This search seeks the share of S replaced by I for which SnPb3S4 (P4/mmm) has a lattice parameter a of 4.398 Å, with a tolerance of 0.009 Å. Each run is a PBE calculation performed in VASP 6.6.1. Calculations are available only at the following settings: 0, 6.25, 12.5 and 25 %.

Starting at 0 %, one obtains 4.217 Å. The first run lay at the limit of the available settings, and its value is too low. Of the settings left, 12.5 % is taken next. The result is 4.322 Å. According to a linear estimate based on the last two runs, the target should be met at about 21.5 %. At 25 %, the nearest setting that can be used, the result is 4.402 Å. This agrees with the target of 4.398 Å within the tolerance, and the search ends after three runs.